For W2Mo2Se5S3 (Cm), we search for the biaxial strain in the (100) plane that brings the effective hole mass to 0.88 mₑ. A result within 0.01 mₑ counts as a match. The method is r2SCAN+D3(BJ), and the program is VASP 6.6.1. Only the following settings are possible for the runs: -1, 0, +1 and +2 %.

We start at 0 %. The result is 0.82 mₑ.

The result is too low. One run is not enough to show the direction. So we also run at +2 %, which gives 0.74 mₑ.

From the last two runs, a straight line puts the target near -1.5 %. We use -1 %, which is nearest. This gives 0.88 mₑ.

This result is within the tolerance. The search took three runs in total.